Aim: the shear strain between [1-100] and [11-20] that brings the mean nearest-neighbour distance of BN (wurtzite) to 1.555 Å, within 0.001 Å. Method: r2SCAN in the unnamed plane-wave code. The set of settings I can compute is fixed to 0, +1.12, +2.25 and +3.38 %, and no other setting can be checked.

Run 1 is at 0 %. It gives 1.561 Å. Because the starting setting was already at the edge of the range and its result was too high, the search can only move in one direction. I take +2.25 % and obtain 1.550 Å.

The linear estimate from the last two runs is about +1.2 %. The closest setting is +1.12 %. It gives 1.555 Å. The result lies within the tolerance. I end the search after three runs.